For BN (zinc blende), the aim is a band gap of 4.10 eV, within 0.03 eV. The question is what biaxial strain in the (001) plane gets there, and PBE calculations in FLEUR answer it. Before these calculations, the crystal structures had been relaxed with PBEsol. The calculations can only be run at a fixed set of settings: -4.5, -3, -1.5 and 0 %.

Starting at 0 %, the calculation gives 4.47 eV. With the first run at a limit of the range and its value too high, the remaining candidates all lie on one side. Trying −1.5 % next gives 4.29 eV.

Drawing a straight line through the last two results points to roughly −3.1 %. The closest setting on offer, −3 %, yields 4.10 eV. With that, the target of 4.10 eV is met within the tolerance after three runs.

Laid out in order, the runs described above look like this.

| strain (%) | band gap (eV) |
|---|---|
| 0 | 4.47 |
| −1.5 | 4.29 |
| −3 | 4.10 |